Among 13 crystals of space group Pm-3m, one with an elastic constant C11 of 478 GPa is wanted. Results within 20 GPa count as a match. The elastic constant C11 comes from SevenNet-l3i5 calculations in SevenNet 0.13.0, done for one candidate after another.

Earlier calculations give the mean nearest-neighbour distance for every candidate. We collect them in the following table.

\begin{tabular}{lr}
\hline
candidate & mean nearest-neighbour distance (Å) \\
\hline
La3SnO & 2.74 \\
Ti3InN4 & 2.19 \\
Al3NiN & 2.11 \\
Te5S3 & 3.00 \\
Sc3InN & 2.42 \\
Y3TiN4 & 2.39 \\
La3InO & 2.77 \\
Ca3AsN & 2.58 \\
Fe4N & 2.00 \\
La3ZrO & 2.75 \\
Ti3AlN4 & 2.11 \\
W3SnC & 2.30 \\
Ca3AuN & 2.62 \\
\hline
\end{tabular}

Earlier results for crystals of space group Pm-3m show a trend. Those with a larger mean nearest-neighbour distance mostly have a lower elastic constant C11. We use this to guide the choice.

1. The first crystal to be calculated is Ca3AsN. It gives 112 GPa.
2. The last result is below the target. So I looked for a smaller mean nearest-neighbour distance. Fe4N has a mean nearest-neighbour distance of 2.00 Å and gives 650 GPa.
3. The last two results define a straight line. On this line, the target lies at a mean nearest-neighbour distance of about 2.19 Å. The next candidate is Ti3InN4, with 2.19 Å. It gives 473 GPa.

This crystal meets the target. No further candidates need to be checked.